Search for a target ionisation energy among sheets that contain oxygen

Which of 9 sheets that contain oxygen has an ionisation energy of 5.999 eV, within 0.200 eV? The ionisation energy is calculated for one candidate at a time with r2SCAN+rVV10 in VASP.

The table lists the band gap of each candidate as obtained in earlier calculations.

```
candidate          form  band gap (eV)
SnPbO2         2 layers          1.572
NiH2O2         2 layers          1.913
TiGeO3     single layer          1.920
Cs2O       single layer          0.882
PtO2       single layer          2.032
HfSnO3         2 layers          2.718
ZnMoO4     single layer          3.349
MgH2O2         2 layers          4.024
GeO        single layer          2.729
```

Candidates are selected according to a trend among sheets that contain oxygen: earlier results show that a larger band gap mostly goes with a higher ionisation energy.

Starting with ZnMoO4, the result is 7.978 eV. Too high, so the search turns to a smaller band gap, choosing HfSnO3 (2.718 eV), which gives 5.244 eV. From the last two results, a linear estimate gives a band gap of about 2.892 eV. The closest candidate left is GeO (2.729 eV), which gives 5.971 eV. This crystal meets the criterion, and the search concludes after three runs.